# MgZnO2 (R3m): setting the density by biaxial strain in the (0001) plane

Search log for MgZnO2 (R3m): which biaxial strain in the (0001) plane gives a density of 4.10 g/cm³, with a tolerance of 0.01 g/cm³? Each point is a PBE+D3 calculation in VASP. We can run at -0.75, 0, +0.75 and +1.5 %, with nothing in between.

The search starts at −0.75 %, which gives 4.22 g/cm³. Because stretching a crystal usually lowers its density, a value that is too high means stepping toward 0 %. Result: 4.18 g/cm³.

A straight line through the last two runs reaches the target near +1.50 %. The nearest available setting is +1.5 %, which gives 4.10 g/cm³. That is within tolerance, so the search stops here.